The lattice parameter b of PtSi2 (Pnnm) depends on the share of Pt replaced by Pd. Using r2SCAN in VASP 6.6.1, we search for the setting that brings it to 6.0286 Å, within 0.0050 Å. Runs are available at 0, 25, 50, 75 and 100 % and at no other settings.

Starting at 100 %, the value comes out as 5.9564 Å. An extreme setting was tried first. Its result falls short of the target, which leaves settings on one side only. Next: 75 %, with 5.9876 Å. A straight line through the last two runs reaches the target at about 42 %. The nearest available setting is 50 %, which gives 6.0030 Å.

The last two runs suggest, by a linear estimate, a setting of about 8 %. The closest one available is 0 %, and it yields 6.0473 Å. According to a straight line through the last two points, the target lies at roughly 21 %. At 25 %, the nearest available setting, the value is 6.0271 Å. This agrees with the target of 6.0286 Å within the tolerance, which concludes the search after five runs.